At which pressure does the band gap of InAlN2 (P-4m2) reach 1.26 eV, within 0.01 eV? We answer this with calculations using PBEsol in VASP 6.6.1. One practical point before we go on: calculations can be done only at 0, 1.5, 3 and 6 GPa.

At 0 GPa, the first calculation gives 1.11 eV.

Here is what we know so far: the first run used the end of the range, and its value is too low. The remaining settings all lie on one side of it. Trying 1.5 GPa next, we get 1.15 eV.

A straight line through the last two runs reaches the target at about 5.6 GPa. The nearest setting available is 6 GPa, and it gives 1.25 eV.

Good, that lies within the tolerance of the target value. The search ends here.